# Picking a crystal by its work function from films with (110) faces

Which of these 13 films with (110) faces has a work function of 4.760 eV, within 0.030 eV? We calculate the work function for one candidate at a time, using PBE in VASP 6.6.1.

The table below lists the mean nearest-neighbour distance for each candidate, taken from earlier calculations.

| candidate | crystal structure | film | mean nearest-neighbour distance (Å) |
|---|---|---|---|
| MnNi(110) | P4/mmm | 6.2 Å | 2.479 |
| GaBi(110) | zinc blende | 11.4 Å | 2.779 |
| Al3NiCuIr(110) | P4mm | 6.3 Å | 2.521 |
| TiTaRu2(110) | – | 9 Å, Ru at the surface | 2.632 |
| Fe2NiPt(110) | Pmmm | 6.4 Å | 2.519 |
| NiCu3(110) | Pmmm | 4.2 Å | 2.471 |
| TaB(110) | rock salt | 11.4 Å | 2.258 |
| LiPb(110) | CsCl type | 9.9 Å | 3.067 |
| AlFe(110) | CsCl type | 8.1 Å | 2.504 |
| MgAu(110) | CsCl type | 14.0 Å | 2.836 |
| Al2AgPd(110) | Heusler | 11.1 Å | 2.645 |
| Mo(110) | – | 9 Å, Mo at the surface | 2.664 |
| In3Sn2(110) | C2/m | 4.6 Å | 3.097 |

We can use a trend seen in earlier results for films with (110) faces. Those with a larger mean nearest-neighbour distance mostly have a smaller work function, which tells us where to look.

First we calculate MgAu(110) and get a work function of 4.150 eV. That is too low, so next we try a crystal with a smaller mean nearest-neighbour distance: NiCu3(110), whose mean nearest-neighbour distance is 2.471 Å. It gives 4.905 eV. A straight line through the last two results puts the target at a mean nearest-neighbour distance of about 2.541 Å. Of the crystals left, Al3NiCuIr(110) comes nearest, with 2.521 Å, and it gives 4.769 eV. This is the one we were after, with the target of 4.760 eV met, and the search ends after three runs.